# Effective hole mass across crystals of four elements: search for a target value

Which of 12 crystals of four elements has an effective hole mass of 2.05 mₑ, within 0.08 mₑ? We calculate the effective hole mass for one candidate at a time with LDA in GPAW 26.7.0. A relaxation with PBE precedes these calculations and supplies the crystal structures.

From earlier calculations, the band gap of every candidate is already known:

```
candidate            band gap (eV)
AlTlSiO4 (P6_3)               4.04
CaYGaO4 (I4mm)                3.67
MgZnSn2O6 (R3)                1.73
CdPbTeSe (P3m1)               0.43
AlGa2As2P (P3m1)              0.63
TiSiN2O (Cm)                  1.96
AlGa2InO6 (Cm)                1.48
Mg2Al3InS8 (R-3m)             1.58
Mg4Zn4Te5Se3 (Pm)             0.97
LuTaPb2O6 (R3)                1.69
Cs2Sn2Br3Cl3 (Amm2)           0.98
Li2GeTeO6 (R3)                1.67
```

Earlier results for crystals of four elements show that those with a larger band gap mostly have a larger effective hole mass. This guides the choice of the next candidate.

The first candidate is MgZnSn2O6, with an effective hole mass of 2.15 mₑ. Since the value is too high, the next choice is Li2GeTeO6, with a smaller band gap of 1.67 eV. The calculation returns 2.07 mₑ. With this result, the crystal matches the target, and the search finishes.